Screening crystals that contain antimony for a target Grüneisen parameter

The target is a Grüneisen parameter of 1.747 ± 0.050. Among 10 crystals that contain antimony, candidates are calculated one by one using PBEsol (VASP). Previously calculated formation energies for all candidates are as follows.

| candidate | structure | formation energy (eV/atom) |
|---|---|---|
| InSb | wurtzite | -0.07 |
| TaFeSb | half-Heusler | -0.36 |
| In4SbAs3 | I-42m | -0.16 |
| Mg4Cu4SnSb3 | P-43m | -0.27 |
| Ta3NbRu4Sb4 | P-43m | -0.38 |
| GaSb | wurtzite | -0.11 |
| TaNb3Ru4Sb4 | P-43m | -0.40 |
| Y4Sb3P | Pm-3m | -1.24 |
| Al4Sb3P | R3m | -0.17 |
| Ca2Mg3CdSb4 | Cm | -0.66 |

The selection is guided by earlier results for crystals that contain antimony: in these, the Grüneisen parameter mostly falls as the formation energy rises.

Starting with TaNb3Ru4Sb4, the Grüneisen parameter is 1.622. The value falls short of the target. Ca2Mg3CdSb4, whose formation energy is lower at -0.66 eV/atom, is calculated next. It gives 1.288. Contrary to the rule, the result for Ca2Mg3CdSb4 is further from the target. Formation energy therefore does not fully control the result. Under target, so lower formation energy next. Candidate Y4Sb3P, formation energy -1.24 eV/atom. Result: 1.715. The crystal therefore matches the target of 1.747 within tolerance, after three runs.